What pressure brings the band gap of BaSe (rock salt) to 2.021 eV, within 0.010 eV? This was settled by calculations with optB88-vdW, using CP2K. Runs can only be carried out at the following settings: 0, 1.5, 3 and 6 GPa.

A first run was made at 0 GPa and gave 2.097 eV. Since the first run already used an extreme setting and its value came out too high, the search could only continue in one direction. The next run was made at 3 GPa, which gave 1.955 eV. A straight line through the last two results gives about 1.6 GPa for the target. The nearest available setting is 1.5 GPa, which gave 2.025 eV. This agrees with the target of 2.021 eV within the tolerance. In total, three runs were made.

A complete list of the runs is given below, in chronological order.

```
pressure (GPa)  band gap (eV)
0                       2.097
3                       1.955
1.5                     2.025
```